Among 14 crystals of space group P6_3/mmc, the aim is a density of 7.7 g/cm³ within 0.3 g/cm³. Candidates are calculated one after another with SevenNet-l3i5 in SevenNet 0.13.0.

Below, each candidate appears with its known mean atomic mass.

| candidate | mean atomic mass (u) |
|---|---|
| YMnO3 | 38.37 |
| VMn2 | 53.61 |
| TiCo2 | 55.24 |
| Hf2VRe3 | 161.09 |
| Zr3Al3C5 | 37.70 |
| SrMnO3 | 38.11 |
| Na3Sb | 47.68 |
| Zn2GaInO5 | 43.92 |
| Ni2Ge | 63.34 |
| ZnPb3 | 171.74 |
| LaGaO3 | 51.33 |
| YGaO3 | 41.33 |
| NiPtSi | 93.95 |
| ScGaO3 | 32.54 |

In earlier results for crystals of space group P6_3/mmc, those with a higher mean atomic mass were mostly the ones with a higher density. This is used to pick the next candidate.

Starting with Zn2GaInO5, the calculation gives 6.0 g/cm³.

The next candidate, Ni2Ge, has a higher mean atomic mass (63.34 u), as the last result was too low. It gives 8.9 g/cm³.

According to a straight line through the last two results, the target corresponds to a mean atomic mass near 55.30 u. TiCo2, whose mean atomic mass of 55.24 u is closest among those left, yields 7.5 g/cm³.

This is the crystal that was looked for, and the search ends here.